At which pressure does the lattice parameter b of Si2GeSnO8 (Imm2) reach 6.21 Å? A deviation of 0.01 Å is allowed. The runs use PBEsol in VASP 6.6.1. The settings at which a calculation may be performed are restricted to 0, 5, 10 and 15 GPa.

The first result is 6.31 Å. It comes from the run at 0 GPa. So far the result was too high. It is known that pressure usually shortens the lattice parameters. That pointed to 5 GPa as the next setting. The run gave 6.26 Å. A linear estimate puts the target near 10.0 GPa. The nearest setting available is 10 GPa. There the result is 6.21 Å. The target is met within the tolerance. That ends the search after three runs.

The table below lists every run. The runs appear in the order in which they were made.

| pressure (GPa) | b (Å) |
|---|---|
| 0 | 6.31 |
| 5 | 6.26 |
| 10 | 6.21 |